The mean nearest-neighbour distance of NiPdSi (P-62m) as a function of share of Pd replaced by Ir

For NiPdSi (P-62m) I wanted the share of Pd replaced by Ir at which the mean nearest-neighbour distance reaches 2.3244 Å, within 0.0020 Å. I searched for it with PET-OMat-S calculations in UPET. The settings are limited to 0, 33.3, 66.7 and 100 %, so any run has to use one of them.

I began with a run at 66.7 % and got 2.3315 Å. The result lies above the target, but one run says nothing about the direction, so I added a run at 100 %. That gave 2.3249 Å. Since this lies within the tolerance, no further runs were needed. The search took two runs in total.